Finding the biaxial strain in the (001) plane that gives SiGeSnN4 (P2_1/m) a target density

Which biaxial strain in the (001) plane gives SiGeSnN4 (P2_1/m) a density of 5.06 g/cm³, within 0.01 g/cm³? We address this with MACE-MPA-0+D3(BJ) calculations in MACE. Calculations are available only at -3, -2, -1 and 0 %.

Our first run uses 0 % and returns 4.99 g/cm³. The current result is too low. It is known that stretching a crystal usually lowers its density. This points to -1 %, which yields 5.04 g/cm³. The change moved toward the target but fell short. The next run goes further, to -2 %. This yields 5.10 g/cm³. Between -2 % and -1 %, two neighbouring settings, the result passes the target of 5.06 g/cm³. Both results lie outside the tolerance. With 5.04 g/cm³, -1 % is the closer of the two. The target would be reached at roughly -1.3 % on a straight line.